## Screening crystals of space group Fm-3m by density

One at a time, 12 crystals of space group Fm-3m are calculated with PBE in VASP 6.6.1 until one shows a density of 16.388 g/cm³, within 0.500 g/cm³.

Listed below is the mean atomic mass of every candidate, which is known in advance.

```
candidate  mean atomic mass (u)
Sr2MgMoO6                 39.15
MnCo6O8                   35.77
K3Sb                      59.76
NiMo3                     86.64
WPb3S6                    99.78
AuPt7                    195.32
NbW3                     161.11
Ba2MgTeO6                 52.26
Cu3Pt                     96.43
Cs2SeBr6                  91.58
K2HfCl6                   52.15
CrW3                     150.88
```

The choice is guided by earlier results for crystals of space group Fm-3m: in these, a higher mean atomic mass mostly comes with a higher density.

The search starts with K3Sb, which gives 2.530 g/cm³. Next, because the value is too low, comes AuPt7, whose mean atomic mass of 195.32 u is higher. Its result is 20.453 g/cm³. On a straight line through the two latest results, the target lies near a mean atomic mass of 164.57 u. Among the remaining candidates, NbW3 (161.11 u) is closest and yields 16.188 g/cm³. The crystal thus meets the target within the tolerance, and the search ended.